The question is which of the 9 crystals of space group Fdd2 reaches a maximum atomic spin moment of 4.6 μB within 0.1 μB. Each candidate gets its own calculation with PBE+U in VASP.

Earlier calculations provide the volume per atom of every candidate. The table shows them.

\begin{tabular}{lr}
\hline
candidate & volume per atom (Å³) \\
\hline
Co2S2O9 & 12.6 \\
Na2CoSi2O6 & 13.4 \\
MnTl2Ge2O6 & 17.9 \\
CaCrOF4 & 14.8 \\
K2FeC2O6 & 16.0 \\
CaV2P2O10 & 11.5 \\
Rb2KCo2O4 & 17.0 \\
K3Fe2O4 & 16.8 \\
Na2CoGe2O6 & 14.5 \\
\hline
\end{tabular}

In crystals of space group Fdd2, volume per atom and maximum atomic spin moment mostly rise together, according to earlier results. So a larger volume per atom points to a larger maximum atomic spin moment. This guides the choice.

1. The search starts with K3Fe2O4, whose maximum atomic spin moment is 4.2 μB.
2. This is below the target. A candidate with a larger volume per atom is needed, and MnTl2Ge2O6 (17.9 Å³) is chosen. It gives 4.6 μB.

This crystal is the one sought. No further candidates need checking.